# Control of volume per atom in PbTiO3 (I4/mcm) by pressure

Using PBE in VASP, runs at several settings of the pressure are made until the volume per atom of PbTiO3 (I4/mcm) lies within 0.05 Å³ of 12.24 Å³. Calculations are available only at 0, 4, 8, 12 and 16 GPa.

At 0 GPa, the first run yields 12.50 Å³. It is known that pressure lowers the volume per atom. With the value so far too high, the search moves to 8 GPa, which yields 11.98 Å³. A straight line through the two latest runs meets the target at roughly 4.0 GPa. The next run is therefore at 4 GPa, the nearest available setting, giving 12.22 Å³. With 12.22 Å³ at 4 GPa, the target of 12.24 Å³ is met after three runs.